Which biaxial strain in the (100) plane gives the wanted strain normal to the plane for HfTiPb2O6 (Pmm2)

Question: at which biaxial strain in the (100) plane does the strain normal to the plane of HfTiPb2O6 (Pmm2) come to 0.74 %, within 0.07 %? I answer it with SevenNet-0+D3(BJ) calculations in SevenNet. I can only run the calculation at -1, -0.5, +0.5 and +1 %.

I begin with -0.5 % and get 0.36 %. So far the result is too low. I know that a crystal that is stretched in a plane usually gets thinner across it. That points to -1 %, and there I got 0.72 %. That is within the tolerance, so I stop here.